Which of the crystals that contain aluminium has the wanted maximum zone-centre phonon frequency without LO shift

Among 13 crystals that contain aluminium, we search for a maximum zone-centre phonon frequency without LO shift of 758.46 cm⁻¹, with a tolerance of 20.00 cm⁻¹. The maximum zone-centre phonon frequency without LO shift is calculated for one candidate after another, with PET-OMat-S in UPET. For each candidate, the volume per atom is already known from earlier calculations. The table shows these values.

```json
[
  {"candidate": "Al2GaBN4", "structure": "I-4", "volume per atom (Å³)": 9.581},
  {"candidate": "AlGa4Sb2As3", "structure": "R3m", "volume per atom (Å³)": 26.337},
  {"candidate": "Ga3AlN4", "structure": "P3m1", "volume per atom (Å³)": 11.469},
  {"candidate": "ZnAl2SnN4", "structure": "Pm", "volume per atom (Å³)": 12.232},
  {"candidate": "YAl2Ga4AsN8", "structure": "I-4m2", "volume per atom (Å³)": 12.742},
  {"candidate": "MnAlIn", "structure": "Fmmm", "volume per atom (Å³)": 18.421},
  {"candidate": "AlGa2TlP4", "structure": "Pm", "volume per atom (Å³)": 22.525},
  {"candidate": "Al5Co4Au", "structure": "Cm", "volume per atom (Å³)": 13.674},
  {"candidate": "ZrTaAl4Co6", "structure": "Pmm2", "volume per atom (Å³)": 13.011},
  {"candidate": "Al2Ga3InP6", "structure": "P-4m2", "volume per atom (Å³)": 21.739},
  {"candidate": "Gd2AlCo2As", "structure": "P4mm", "volume per atom (Å³)": 19.212},
  {"candidate": "Al5PtW2", "structure": "P4/mmm", "volume per atom (Å³)": 15.372},
  {"candidate": "Al4CoNi2Ru", "structure": "Pmmm", "volume per atom (Å³)": 12.348}
]
```

I used a trend from earlier results for crystals that contain aluminium. In these, a larger volume per atom mostly comes with a lower maximum zone-centre phonon frequency without LO shift.

We start with Al5Co4Au. The result is 374.09 cm⁻¹. This is too low. So we pick a crystal with a smaller volume per atom: Al2GaBN4, with 9.581 Å³. It gives 778.84 cm⁻¹. Fitting a straight line to the last two results, we expect the target at a volume per atom of about 9.787 Å³. The best match left is Ga3AlN4, with 11.469 Å³. This gives 746.66 cm⁻¹. It meets the target within the tolerance. The search needed three runs to find this crystal.